Sought: the pressure at which Cd2SeS (P3m1) has a lattice parameter a of 4.1695 Å, within 0.0020 Å. Calculations with PBEsol in VASP 6.6.1. The available settings are limited to 0, 0.5, 1, 1.5 and 2 GPa.

Starting at 0 GPa, the result is 4.2156 Å.
As pressure usually shortens the lattice parameters, a value that is too high points to 0.5 GPa. That run gives 4.2034 Å.
A straight line through the last two results points to about 1.89 GPa. The nearest setting, 2 GPa, gives 4.1688 Å.
That matches 4.1695 Å within tolerance, and the search stops here, after three runs.

Runs in chronological order:

```
pressure (GPa)   a (Å)
0               4.2156
0.5             4.2034
2               4.1688
```